# The band gap of YAl2GaN4 (Cmmm) as a function of biaxial strain in the (010) plane

We searched for the biaxial strain in the (010) plane that brought the band gap of YAl2GaN4 (Cmmm) to 1.46 eV, to within 0.02 eV, using PBE calculations in Quantum ESPRESSO. Only a fixed set of settings was available for the simulations: 0, +1.5, +3 and +4.5 %.

The search began at 0 %, which gave 1.84 eV. The first run had used the setting at one end of the range, and its value came out too high. That left only settings on one side, so the next run used +3 %, which gave 1.59 eV. Drawing a straight line through the two latest results suggested about +4.6 %. The nearest setting, +4.5 %, gave 1.46 eV. This result fell within the tolerance, so no further runs were needed. In all, the search took three runs.